## Search over biaxial strain in the (100) plane for a chosen mean nearest-neighbour distance of InTe (I4/mcm)

This entry records a search over biaxial strain in the (100) plane for InTe (I4/mcm). The target is a mean nearest-neighbour distance of 2.994 Å, within 0.001 Å, and each run is an r2SCAN calculation in the unnamed code. The available runs cover -2.4, -1.6, -0.8 and 0 % and nothing in between.

The run at 0 % comes out at 3.024 Å. With the value too high, I used what is known from physics: stretching a crystal usually moves its atoms apart. That pointed me to -1.6 %, and the run gave 3.004 Å. A straight line through the last two runs reaches the target at about -2.40 %. The nearest setting available is -2.4 %, which gives 2.994 Å. This lies close enough to the target of 2.994 Å, and I stopped after three runs.